### Screening films with (010) faces for a given ionisation energy

This section searches 13 films with (010) faces for a crystal with an ionisation energy of 7.495 eV, allowing a deviation of 0.100 eV. Calculations with PBE in CP2K 2026.2 are carried out for one candidate after another.

Earlier calculations give the band gap of each candidate, as listed in the following table.

| candidate | crystal structure | film | band gap (eV) |
|---|---|---|---|
| LuTaO4(010) | Pc | 5.1 Å | 3.86 |
| NaLiCl2O8(010) | Amm2 | 10.2 Å | 5.29 |
| Sn3Te2(010) | P2_1/m | 6.0 Å | 0.21 |
| CdGeSnO4(010) | – | 10 Å, Ge at the surface | 1.46 |
| AlGaInAs3(010) | Imm2 | 10.4 Å | 0.80 |
| SiGeN2O(010) | Cc | 5.7 Å | 1.93 |
| InSbTe3(010) | Cc | 8.2 Å | 0.90 |
| Si2Ge3Sn(010) | Imm2 | 12.1 Å, H-capped | 0.59 |
| ZrGeO4(010) | Cmmm | 10.1 Å | 0.54 |
| GaAlN2(010) | Pmc2_1 | 16.5 Å | 2.20 |
| Sc3AlN4(010) | C2/m | 7.8 Å | 0.65 |
| Si2N2O(010) | Cmc2_1 | 11.1 Å | 3.38 |
| La2LuYO6(010) | Cm | 5.7 Å | 2.59 |

For films with (010) faces, earlier results show a general trend: where the band gap is larger, the ionisation energy is mostly higher. This trend guides the choice.

The calculation for GaAlN2(010), the first candidate, gives 5.740 eV. This is too low, so the next candidate should have a larger band gap: LuTaO4(010), with 3.86 eV. It gives 7.468 eV. This crystal meets the target of 7.495 eV within the tolerance, and the search ends after two runs.